**YH2F (P4/mmm): pressure required for a target lattice parameter a**

The pressure is sought at which YH2F (P4/mmm) has a lattice parameter a of 4.130 Å, within 0.009 Å, using calculations with PBEsol in GPAW. No settings other than 0, 1.5, 3 and 6 GPa were accessible to the calculations.

The search starts at 0 GPa, which gives 4.232 Å. The value so far is too high. Since pressure usually shortens the lattice parameters, the next setting is 1.5 GPa, which gives 4.176 Å.

Drawn through the last two runs, a straight line meets the target at about 2.7 GPa. The next run is at 3 GPa, the nearest setting, and gives 4.127 Å. The result meets the target of 4.130 Å within the tolerance, so the search stops here.